Among 8 sheets that contain antimony, the task is to find a crystal whose ionisation energy is 4.77 eV to within 0.03 eV. The ionisation energy is calculated with PBE+D4, in VASP, candidate by candidate. The crystal structures had been relaxed beforehand with PBE+D3(BJ). The table sets out the band gap of every candidate, as known from earlier calculations.

```
candidate             form  band gap (eV)
Bi3SbTe6      single layer            0.9
Sb2Se3            2 layers            0.7
BiSbTe3           2 layers            0.4
BiSb3Te4Se2   single layer            0.7
BiSbSe2I2         2 layers            1.4
BiSbS2I2      single layer            1.6
Sb2Te3            3 layers            0.3
Bi2Sb2Te3Se3      2 layers            0.4
```

Earlier results suggest that, within sheets that contain antimony, the ionisation energy is mostly higher where the band gap is larger. This informs the next choice. Starting with BiSbSe2I2, the calculated ionisation energy is 5.69 eV. As the value is above the target, Sb2Te3 is chosen next for its smaller band gap of 0.3 eV. It yields 4.58 eV. The last result is too low, so a crystal with a larger band gap comes next: BiSbTe3, at 0.4 eV. It gives 4.79 eV. This crystal is the one sought, and the search ends.